At what share of P replaced by As does the longitudinal speed of sound of InP (zinc blende) reach 4.018 km/s, to within 0.050 km/s? Calculations with MACE-MPA-0 in MACE answer the question. Any answer has to come from a short list, since runs are available at 0, 25, 50, 75 and 100 % and nowhere in between.

The first run, at 75 %, gives 4.110 km/s. So far the value is too high, and with a single run there is no telling which direction helps. At 25 %, the second run gives 4.589 km/s. The last change made matters worse, so we switch to the other side and run at 100 %. The result is 3.881 km/s. Neither 75 % nor 100 % will do, although the target of 4.018 km/s sits between their results. These are neighbouring settings, so nothing in between is available. The best that can be offered is 75 %, at 4.110 km/s, while a linear estimate places the ideal setting near 85 %.